Runs with PBE in VASP 6.6.1 determine the biaxial strain in the (001) plane at which Mg6ZnSnSe8 (C2/m) has a density of 4.731 g/cm³, within 0.010 g/cm³. Runs are possible at -3, -2, -1 and 0 % only.

A first run at 0 % returns 4.613 g/cm³. So far the result is too low, and stretching a crystal usually lowers its density. The next run therefore uses -2 % and yields 4.738 g/cm³.

This meets the target of 4.731 g/cm³ within the tolerance, so no further run follows. Interpolation between the runs places exactly 4.731 g/cm³ at about -1.89 %.